# Dependence of the band gap of Ba2ZnHgO4 (P2) on the biaxial strain in the (100) plane

For Ba2ZnHgO4 (P2), the biaxial strain in the (100) plane is varied until the calculated band gap equals 1.486 eV within 0.009 eV. All runs use PBE in Quantum ESPRESSO. Calculations are available only at the settings 0, +1.5, +3 and +4.5 %.

At 0 %, the first calculation yields 1.674 eV.

First run: extreme setting, value too high. Only the settings on one side remain, so +1.5 % comes next. Result: 1.613 eV.

From the last two runs, a linear estimate puts the target at roughly +4.6 %. At +4.5 %, the nearest setting available, the result is 1.484 eV.

Since this value is within the tolerance of the target value, no further runs are needed.